Finding the strain along [110] under uniaxial stress that brings AlNi (CsCl type) to a chosen density

This search asks which strain along [110] under uniaxial stress gives AlNi (CsCl type) a density of 6.10 g/cm³, to within 0.01 g/cm³. Each step is a PBEsol calculation in VASP. We can compute the crystal only at -2, -1, 0, +1 and +2 %.

The search opens at 0 % with a result of 6.07 g/cm³.

So far the result is too low, and physics points the way: stretching a crystal usually lowers its density. The search therefore tries -2 % and obtains 6.12 g/cm³.

A linear estimate from the last two results points to about -1.2 %. We run the closest setting, -1 %, and get 6.10 g/cm³.

That meets the target of 6.10 g/cm³ within the tolerance, so no further runs are needed.